I want the pressure at which NaI (rock salt) has a volume per atom of 33.39 Å³, to within 0.90 Å³. The runs are r2SCAN calculations in the unnamed code. Runs are possible at -1, 0, 3, 7, 30, 50 and 100 GPa only, so I have to work with those points.

Starting point: 100 GPa, giving 14.66 Å³. The last result is too low, and pressure lowers the volume per atom. I therefore chose 30 GPa as the next setting. Result: 20.12 Å³. The value moved toward the target without reaching it, so I continue to 7 GPa and get 26.69 Å³. A straight line through the last two runs reaches the target at about -16.5 GPa. The nearest available setting is -1 GPa, which gives 36.07 Å³. The linear estimate from the last two runs is about 1.3 GPa. Nearest setting available: 0 GPa. Result: 33.70 Å³. This is close enough to 33.39 Å³, and the search ends.